The task is to find the pressure that gives ScGe3BiTe6 (R3m) a volume per atom of 26.039 Å³, to within 0.200 Å³. The runs use r2SCAN+rVV10 in VASP. Calculations are available only at the following settings: 0, 2, 4 and 6 GPa.

We start at 0 GPa and obtain 29.671 Å³.

So far the result is too high. It is known that pressure lowers the volume per atom. The search therefore continues with 2 GPa and obtains 28.092 Å³.

The last two runs, joined by a straight line, point to about 4.6 GPa. The run at 4 GPa, the nearest setting, gives 26.983 Å³.

Drawing a straight line through the last two results puts the target near 5.7 GPa. At the nearest setting, 6 GPa, the result is 26.112 Å³.

That falls within the tolerance, which ends the search. It took four runs in total.

All runs from this section are collected in the following table in the order they were carried out.

| pressure (GPa) | volume per atom (Å³) |
|---|---|
| 0 | 29.671 |
| 2 | 28.092 |
| 4 | 26.983 |
| 6 | 26.112 |